One at a time, candidates from 13 crystals of four elements are calculated with TPSS in VASP 6.6.1, until one shows an effective electron mass of 0.230 mₑ within 0.040 mₑ. All structures used here had previously been relaxed with PBE.

The table below lists the minimum direct gap of every candidate, taken from earlier calculations.

```json
[
  {"candidate": "AlIn3As2P2", "structure": "R3m", "minimum direct gap (eV)": 0.472},
  {"candidate": "Ag6BiSbSe6", "structure": "R3", "minimum direct gap (eV)": 1.263},
  {"candidate": "Mg3Zn5Se7S", "structure": "Pm", "minimum direct gap (eV)": 1.808},
  {"candidate": "AlInCdO4", "structure": "R3m", "minimum direct gap (eV)": 1.097},
  {"candidate": "LaYGa2O6", "structure": "P4/mmm", "minimum direct gap (eV)": 3.175},
  {"candidate": "Sc2ZrHfO7", "structure": "Cmc2_1", "minimum direct gap (eV)": 3.265},
  {"candidate": "ZrHf2SiO8", "structure": "Amm2", "minimum direct gap (eV)": 3.790},
  {"candidate": "HfSnPb2O6", "structure": "Pmm2", "minimum direct gap (eV)": 2.369},
  {"candidate": "ScAl2GaO6", "structure": "R3", "minimum direct gap (eV)": 4.629},
  {"candidate": "LuYAl2O6", "structure": "P-3m1", "minimum direct gap (eV)": 3.994},
  {"candidate": "ZrHf2GeO8", "structure": "Amm2", "minimum direct gap (eV)": 2.631},
  {"candidate": "AlGaInAs3", "structure": "Imm2", "minimum direct gap (eV)": 0.437},
  {"candidate": "ScGaIn2O6", "structure": "R3", "minimum direct gap (eV)": 2.477}
]
```

For crystals of four elements, earlier results suggest that the effective electron mass is mostly larger where the minimum direct gap is larger. The choice of candidates follows this trend.

For the first candidate, Sc2ZrHfO7, the result is 2.401 mₑ.

Since the value is too high, the search turns to a smaller minimum direct gap, choosing AlGaInAs3 (0.437 eV). It gives 0.036 mₑ.

Joining the last two results with a straight line points to a minimum direct gap of roughly 0.669 eV. Of those left, AlIn3As2P2, at 0.472 eV, is nearest. It gives 0.044 mₑ.

Too low, so AlInCdO4 is tried next, with a larger minimum direct gap of 1.097 eV. Its result is 0.210 mₑ.

This is the crystal the search was looking for, found after four runs.